**Solving for strain along [100] under uniaxial stress: the uniaxial stress of ZrNbN2 (P4/mmm)**

The task: find the strain along [100] under uniaxial stress at which ZrNbN2 (P4/mmm) has a uniaxial stress of 1.7 GPa, to within 0.3 GPa. We compute with PET-MAD-S 1.6 in UPET. Only -1.5, -0.75, +0.75 and +1.5 % are available as settings for the runs.

We begin with +1.5 %. The result is 3.3 GPa. We know that more stretching needs more tensile stress. With the current value too high, this points to +0.75 %, which yields 1.7 GPa. This matches the target 1.7 GPa within the tolerance, so no further run is needed. The search uses two runs.